## Finding the biaxial strain in the (001) plane at which TiAl2Co2 (I4/mmm) reaches a target volume per atom

At which biaxial strain in the (001) plane does the volume per atom of TiAl2Co2 (I4/mmm) come to 13.542 Å³, within 0.020 Å³? This is determined with PET-OMat-S in UPET 0.3.1. The accessible settings are limited to -1, 0, +1 and +2 %.

Starting at 0 %, the result is 13.421 Å³. As stretching a crystal usually gives it more volume and the result so far is too low, the search moves to +2 %, giving 13.584 Å³. Since the target falls between the results at 0 % and +2 %, we run at +1 %, which lies between them, and obtain 13.497 Å³. Neither +1 % nor +2 %, which are neighbours among the available settings, gives a result within tolerance, although the target 13.542 Å³ lies between their results. Of the two, +2 % is closer, with 13.584 Å³. A linear estimate places the target at about +1.5 %.